With LDA in VASP 6.6.1, 9 crystals that contain phosphorus are calculated one at a time until an effective electron mass within 0.01 mₑ of 0.07 mₑ is found. No relaxation was performed at this stage. The structures had already been relaxed with r2SCAN. The minimum direct gap of each candidate is known from earlier calculations and is listed below.

| candidate | minimum direct gap (eV) |
|---|---|
| Al3Ga2InP6 (P3m1) | 1.0 |
| B5As2P3 (R3m) | 2.6 |
| Cd2SiSnP4 (I-4) | 1.0 |
| Al4AsP3 (Amm2) | 1.3 |
| Sr3Si2P4 (C2/c) | 1.0 |
| Al4GaAsP4 (R3m) | 1.7 |
| RbPF6 (R-3) | 7.3 |
| B2PN (R3m) | 1.5 |
| AlIn4P5 (R3m) | 0.7 |

Earlier work on crystals that contain phosphorus shows that a larger minimum direct gap is mostly found together with a larger effective electron mass, and this is used to direct the search.

1. B2PN is calculated first, giving an effective electron mass of 0.40 mₑ.
2. Since the value lies above the target, Al3Ga2InP6 is chosen for its smaller minimum direct gap of 1.0 eV. Its result is 0.15 mₑ.
3. Estimate (straight line through the last two results): minimum direct gap about 0.8 eV. Nearest remaining: AlIn4P5 (0.7 eV). Result: 0.06 mₑ.

This is the crystal that was sought, and the search ends.